It is to be determined at which biaxial strain in the (001) plane the minimum optical phonon frequency of NbP (I4_1md) is 186.9 cm⁻¹, with a tolerance of 0.5 cm⁻¹. PBEsol calculations in VASP 6.6.1 are used for this. For this question, results can be obtained at -0.8, 0, +0.8 and +1.6 % only.

A first run was made at 0 %, giving 186.0 cm⁻¹.

The result is too low. Since one run does not show which way to go, a second run was made at +0.8 %, giving 183.1 cm⁻¹.

The next run was made on the other side, at -0.8 %, because the last step had gone the wrong way. It gave 187.2 cm⁻¹.

The tolerance is met, so the search is ended here.